Let's find which biaxial strain in the (0001) plane brings the density of Zr3HfSe8 (P-3m1) to 5.83 g/cm³, within 0.01 g/cm³. The calculations use r2SCAN+rVV10 in the unnamed plane-wave code. Runs exist for 0, +0.5, +1 and +1.5 %. Those are the only settings we can pick from.

Starting at +1 %, the result is 5.79 g/cm³.

The value so far is too low. We know that stretching a crystal usually lowers its density, so the next setting should lie on the side that corrects this. That points to 0 %, which gives 5.88 g/cm³.

A straight line through the last two results hits the target at roughly +0.56 %. The nearest setting to that is +0.5 %, which gives 5.83 g/cm³.

That meets the target of 5.83 g/cm³ within the tolerance. The search took three runs in total.